Among 12 crystals that contain aluminium, we look for one with a density of states near the Fermi level of 2.11 states/eV per atom within 0.01 states/eV per atom, calculating the density of states near the Fermi level with PBE+D3(BJ) in GPAW 26.7.0 for one candidate at a time. The crystal structures come from an earlier relaxation with PBE.

For all candidates, the mean atomic mass is known in advance, as the following table shows.

```
candidate	mean atomic mass (u)
Al2Cu (P4/mmm)	39.2
BaAlCdSi2 (P3m1)	66.6
AlGaAsN (R3m)	46.4
AlGa3PN3 (P3m1)	38.6
AlBSbP (Pmm2)	47.6
LiAl3 (Cu3Au type)	22.0
SrAlCdSi2 (P3m1)	56.6
AlGaAsN (P3m1)	46.4
Al3Ag (Cu3Au type)	47.2
Ce2Al2SiGe (Imm2)	72.5
Li5Al4 (P-3m1)	15.8
Al2Cu (antifluorite)	39.2
```

Earlier results establish a rule that holds for crystals that contain aluminium: the mean atomic mass and the density of states near the Fermi level mostly rise together. This rule steers the search.

For the first candidate, AlGaAsN (R3m), the calculation yields 0.15 states/eV per atom. The result is too low. A higher mean atomic mass points to Ce2Al2SiGe, with 72.5 u, and the calculation gives 2.11 states/eV per atom. The result matches the target within the tolerance, which identifies this crystal as the one sought.